# Finding a target band gap among crystals of space group Cm

Among 8 crystals of space group Cm, we look for one whose band gap equals 3.06 eV within 0.08 eV. VASP calculates the band gap at the G0W0@r2SCAN level for one candidate at a time. We relax all structures with r2SCAN before these calculations.

We have the mean atomic mass for all candidates in advance, as listed here.

```
candidate    mean atomic mass (u)
Si2GeSn3N8                     43
GaIn2AsP2                      73
LaY2Sc3O9                      40
Zn2AlAgSeS3                    55
Cd3HgSe4                      107
B2SbAs                         55
HgCdSe2                       118
Zn2AlAgSe3S                    67
```

Earlier results for crystals of space group Cm show that a higher mean atomic mass mostly goes with a smaller band gap. This guides the choice of the next candidate.

1. Starting with Zn2AlAgSe3S, we obtain 2.61 eV.
2. The value undershoots, so we select Zn2AlAgSeS3, whose mean atomic mass of 55 u is lower. This gives 3.03 eV.

This crystal meets the target of 3.06 eV, so the search ends after two runs.